This page records a search among 14 crystals of space group Pm that contain nitrogen for a band gap of 4.0 eV (tolerance 0.1 eV). Calculations were done one by one with HSE06@PBE in GPAW. I used structures that had already been relaxed with PBEsol.

Known mean atomic mass of the candidates:

| candidate | mean atomic mass (u) |
|---|---|
| Ga5In3N8 | 50 |
| ZrSi4GeN8 | 28 |
| YAl6GaN8 | 27 |
| Na2PNO6 | 19 |
| Tl2S3N2O3 | 58 |
| K2PNO6 | 22 |
| Al5Ga3In2N10 | 36 |
| Al2GaBP2N2 | 28 |
| Ta3Al3N8 | 53 |
| Rb2PNO6 | 31 |
| ZnAl2SnN4 | 37 |
| Al2GaBN4 | 24 |
| Cs2PNO6 | 41 |
| Ga2InBN4 | 40 |

The choice follows a trend seen earlier among crystals of space group Pm that contain nitrogen, where a higher mean atomic mass mostly goes with a smaller band gap.

For K2PNO6, the first one I calculated, the band gap is 5.2 eV. To bring the value down I chose ZrSi4GeN8, with a higher mean atomic mass (28 u). It gives 4.0 eV. That is close enough to 4.0 eV, so the search ends with this crystal.